Picking a crystal by its band gap from crystals that contain titanium

Among 11 crystals that contain titanium, we want one whose band gap comes to 3.045 eV, within 0.100 eV. The calculations use PBE+U in SIESTA, one candidate at a time. Here is the mean nearest-neighbour distance for each candidate, as found in earlier calculations:

| candidate | structure | mean nearest-neighbour distance (Å) |
|---|---|---|
| ZrTiO4 | P2/c | 1.986 |
| ZrTiPb2O6 | P4mm | 2.076 |
| HfTi3O8 | Cmmm | 1.997 |
| TiSiO4 | F-43m | 1.673 |
| HfTiO4 | P2/c | 1.990 |
| Sr2ZrTiO6 | Fm-3m | 2.171 |
| Ba2TiSnO6 | Fm-3m | 2.200 |
| ZrHf2TiSe8 | P-42m | 2.633 |
| HfTiPb2O6 | Fm-3m | 2.182 |
| TiRuO3 | R3c | 1.991 |
| Ba2TiPbO6 | Amm2 | 2.168 |

We can use a trend seen in earlier results for crystals that contain titanium. Those with a larger mean nearest-neighbour distance mostly have a smaller band gap, which tells us where to look.

We begin with HfTi3O8, and the result is 2.217 eV. We are below the target, which points to a smaller mean nearest-neighbour distance. The next candidate is HfTiO4, with a mean nearest-neighbour distance of 1.990 Å, and it gives 3.023 eV. With 3.023 eV for HfTiO4, we have reached the target of 3.045 eV, after two runs.